We look for the biaxial strain in its plane that brings the mean nearest-neighbour distance of Si3C5 (single layer) to 1.603 Å, with a tolerance of 0.001 Å, using GFN1-xTB calculations in tblite 0.8.0. Calculations can only be run at the following settings: -1.6, -0.8, 0, +0.8 and +1.6 %.

Starting at 0 %, we obtain 1.610 Å. At this stage the value is too high. We know that stretching a crystal usually moves its atoms apart, so we move to -0.8 % and obtain 1.607 Å. A linear estimate from the last two runs puts the target at about -1.87 %. The nearest setting we can use is -1.6 %, giving 1.603 Å. This is within the tolerance, so the search stops here.